# Density of states near the Fermi level across crystals of space group P6/mmm: locating a match

The search covers 8 crystals of space group P6/mmm. Goal: a density of states near the Fermi level of 0.60 states/eV per atom, within 0.02 states/eV per atom. Each candidate is run separately with LDA in VASP 6.6.1. The crystal structures were relaxed beforehand with PBEsol.

Already at hand is the mean atomic mass of every candidate:

| candidate | mean atomic mass (u) |
|---|---|
| Zr | 91 |
| Sc2Ta2Al3 | 76 |
| LaTiGa4 | 78 |
| SrAl2 | 47 |
| LaTiPb4 | 169 |
| FeGe | 64 |
| TaB2 | 68 |
| LaGa2 | 93 |

Among crystals of space group P6/mmm, those with a higher mean atomic mass mostly have a higher density of states near the Fermi level, according to earlier results. The choice follows that.

Starting with LaTiGa4 gives 0.66 states/eV per atom. The last result is above the target, so the search moves to a lower mean atomic mass. TaB2, with 68 u, gives 0.32 states/eV per atom. Joining the last two results by a straight line points to a mean atomic mass of roughly 76 u. Sc2Ta2Al3 lies nearest with 76 u and yields 0.59 states/eV per atom. Done in three runs: this crystal is the one that was looked for.